This section determines the biaxial strain in the (0001) plane at which Li4AgF5 (R-3m) has a mean nearest-neighbour distance of 2.0750 Å, to within 0.0020 Å, using PET-MAD-S 1.6 calculations in UPET. I could run the calculations only at the following settings: 0, +1, +2 and +3 %.

I began at 0 %, which gave 2.0602 Å. It is known that stretching a crystal usually moves its atoms apart. Because the current value was too low, this pointed to +1 % as the next setting, and the run there gave 2.0705 Å.

The direction was correct, the distance not. At +2 %, further along, the result was 2.0810 Å. The search ended without a match. The target of 2.0750 Å falls between the results for the neighbouring settings +1 % and +2 %, but both lie outside the tolerance. I report +1 % as the closest, at 2.0705 Å, and linear interpolation places the target near +1.4 %.